# Finding the biaxial strain in its plane that gives Sn2Pb2I7Br (single layer) a wanted film height

At which biaxial strain in its plane does the film height of Sn2Pb2I7Br (single layer) reach 3.57 Å, within 0.01 Å? We answer this with r2SCAN calculations in GPAW. Only the settings 0, +1, +2 and +4 % are available for runs.

The first run, at 0 %, gives 3.77 Å.
The first result, taken at an end of the range, was too high. That leaves settings on one side only, so we go on with +1 %, which yields 3.72 Å.
From the last two runs, a linear estimate puts the target at about +4.0 %. At +4 %, the nearest available setting, the result is 3.57 Å.
This is within the tolerance, so the search stops here.